Target: a density of 4.66 g/cm³, within 0.10 g/cm³, among 9 crystals of space group Fmm2 that contain arsenic. Each candidate is calculated in turn with PET-OMAD-S in UPET 0.3.1. Known values of mean atomic mass for all candidates are given in the following table.

```json
[
  {"candidate": "Al2In2AsP3", "mean atomic mass (u)": 56.4},
  {"candidate": "Al3InAs2P2", "mean atomic mass (u)": 50.9},
  {"candidate": "Ga2In2AsP3", "mean atomic mass (u)": 67.1},
  {"candidate": "Ga2In2AsN3", "mean atomic mass (u)": 60.8},
  {"candidate": "Ga2In2As3P", "mean atomic mass (u)": 78.1},
  {"candidate": "Na3As2PI2", "mean atomic mass (u)": 62.9},
  {"candidate": "Na3As2PCl2", "mean atomic mass (u)": 40.1},
  {"candidate": "Ga2In2As3N", "mean atomic mass (u)": 76.0},
  {"candidate": "In8Sb7As", "mean atomic mass (u)": 115.4}
]
```

Guided by earlier results for crystals of space group Fmm2 that contain arsenic, where a higher mean atomic mass mostly came with a higher density, the search picks candidates accordingly. Ga2In2AsN3 was calculated first and gives 6.38 g/cm³. The value is above target. A lower mean atomic mass should help, so Na3As2PCl2 (mean atomic mass 40.1 u) was run next and gives 2.78 g/cm³. Linear estimate from the last two results: a mean atomic mass of about 50.9 u. The closest candidate left is Al3InAs2P2, at 50.9 u, which yields 3.72 g/cm³. With the result too low, the search moves to Al2In2AsP3, whose mean atomic mass is 56.4 u, a higher value. It yields 4.01 g/cm³. Search status: closed without a match. Based on the results so far and the rule guiding the search, the wanted crystal should have a mean atomic mass between 56.4 u and 60.8 u. None of the untried candidates falls in that range. The closest result was that of Al2In2AsP3, at 4.01 g/cm³.